The question is which of 10 crystals of space group Pm has an effective electron mass of 0.874 mₑ, to within 0.030 mₑ. The effective electron mass is calculated for one candidate at a time with Quantum ESPRESSO at the rev-vdW-DF2 level.

For each candidate the band gap has been computed before, and the results are set out here.

| candidate | band gap (eV) |
|---|---|
| Mg2ZnGe3O6 | 1.20 |
| CrMo3O12 | 1.09 |
| Mg2CdSnO4 | 0.56 |
| Pb8Te3Se4S | 0.32 |
| Ge8TeSe4S3 | 0.72 |
| WMo3O12 | 1.35 |
| Ge7SnSe6S2 | 0.60 |
| WMo3Te4Se4 | 0.61 |
| Sb3As5Se12 | 0.41 |
| HfPtSe2S2 | 0.50 |

In earlier results for crystals of space group Pm, the band gaps and effective electron masses have mostly risen together, a larger band gap usually meaning a larger effective electron mass. The selection follows this pattern.

The calculation for Mg2CdSnO4, the first candidate, yields 0.637 mₑ.

This is too low, so a crystal with a larger band gap is taken next: Ge8TeSe4S3, whose band gap is 0.72 eV. It gives 0.246 mₑ.

Against expectation, Ge8TeSe4S3 lies further from the target than before, which shows that the band gap alone does not decide the outcome. We proceed with the search. As the result falls short of the target, the next candidate should have a larger band gap. WMo3O12, with 1.35 eV, yields 0.882 mₑ.

The result agrees with the target of 0.874 mₑ to within the tolerance, so this crystal is the one required.